Screening crystals that contain tungsten for a target formation energy

Among 10 crystals that contain tungsten, a crystal with a formation energy of -1.1989 eV/atom, within 0.1000 eV/atom, was sought. Candidates were calculated one after another using LDA in VASP. The candidates and their known mean atomic mass were as follows.

```
candidate	structure	mean atomic mass (u)
Cs3RbWSeO6	P3	70
ZnCdW2O8	P2	56
CrWO6	P4mm	41
W3MoO12	Cmmm	52
TaW14Mo	I-42m	178
Hf3W3Mo2N8	Pm	87
WMoTe2Se2	P3m1	115
TaW2Mo2	I4/mmm	148
TaCuIr3W	R3m	167
Hf2WMoO10	Pm	57
```

Candidates were picked using a trend seen in earlier results for crystals that contain tungsten, where those with a higher mean atomic mass mostly showed a higher formation energy.

The first candidate was TaW2Mo2, with a formation energy of -0.0754 eV/atom. The result was above the target, so the next candidate had a lower mean atomic mass. This was Hf3W3Mo2N8 (87 u), which gave -1.2521 eV/atom. This crystal was within the tolerance of the target, and the search ended after two runs.